# The band gap of MnZnSe2 (P3m1) as a function of biaxial strain in the (11-20) plane

Calculations with AM05, performed in SIESTA, are used to determine the biaxial strain in the (11-20) plane at which the band gap of MnZnSe2 (P3m1) equals 0.33 eV to within 0.01 eV. Within this study, a crystal can be evaluated at -2.4, -1.6, -0.8 and 0 % only.

The search begins at 0 %, where the result is 0.45 eV. The first run lay at the limit of the available settings, and its value is too high. Of the settings left, −1.6 % is taken next. The result is 0.37 eV.

A linear estimate from the two latest runs gives approximately −2.40 %. The nearest available setting is −2.4 %, where the result is 0.33 eV. With this result inside the tolerance, the search is complete after three runs.

The following table summarises all runs in the sequence in which they were performed.

\begin{tabular}{lr}
\hline
strain (\%) & band gap (eV) \\
\hline
0 & 0.45 \\
-1.6 & 0.37 \\
-2.4 & 0.33 \\
\hline
\end{tabular}